# The density of NbV2N3 (P-6) as a function of the biaxial strain in the (0001) plane

For NbV2N3 (P-6), we look for the biaxial strain in the (0001) plane that brings the density to 6.474 g/cm³, allowing a tolerance of 0.010 g/cm³. Each run is a PBEsol calculation in VASP 6.6.1. Calculations can be run only at the settings 0, +0.75, +1.5 and +2.25 %.

The first run, at 0 %, gives 6.628 g/cm³. We know that stretching a crystal usually lowers its density. With the current value too high, this points to +1.5 % as the next setting, and the run there gives 6.473 g/cm³. That lies close enough to the target of 6.474 g/cm³, and the search is complete after two runs.